Looking through crystals of space group I-4m2 for the required maximum zone-centre phonon frequency without LO shift

The question is which of 12 crystals of space group I-4m2 has a maximum zone-centre phonon frequency without LO shift of 493 cm⁻¹, within 20 cm⁻¹. I answer it by calculating the candidates one after another with PET-MAD-S 1.6 in UPET 0.3.1. The table below gives the bulk modulus of each candidate, as known from earlier calculations.

| candidate | bulk modulus (GPa) |
|---|---|
| Hf3W2C5 | 192.98 |
| Hg5TeS4 | 50.47 |
| Ge4C | 98.19 |
| AlGa2SbP2 | 67.53 |
| LaGa3Ag | 75.54 |
| In2CuPS2 | 68.17 |
| ZrHf2TiN4 | 225.58 |
| MgZn4Te5 | 44.15 |
| TiMoC | 193.45 |
| TiMoN | 236.98 |
| In2AgBiSe2 | 42.71 |
| Au4BrN | 92.44 |

I used a trend from earlier results for crystals of space group I-4m2. Those with a higher bulk modulus mostly also have a higher maximum zone-centre phonon frequency without LO shift.

First I calculated ZrHf2TiN4, and the maximum zone-centre phonon frequency without LO shift is 548 cm⁻¹. The value is above the target. I therefore chose TiMoC, with its lower bulk modulus of 193.45 GPa, and got 731 cm⁻¹. For TiMoC the value moved the wrong way, contrary to what the rule of thumb suggests. So the bulk modulus does not decide everything, and I carry on. Since the result is too high, I moved to Ge4C, whose bulk modulus is lower at 98.19 GPa. The result is 574 cm⁻¹. From a linear estimate over the last two runs, the bulk modulus should be about 49.04 GPa. The closest remaining candidate is Hg5TeS4 at 50.47 GPa, which gives 248 cm⁻¹. Drawing a straight line through the two latest results suggests a bulk modulus of roughly 86.33 GPa. The closest remaining crystal is Au4BrN, at 92.44 GPa, which yields 492 cm⁻¹. With this result, I have found the crystal I was looking for, after five runs.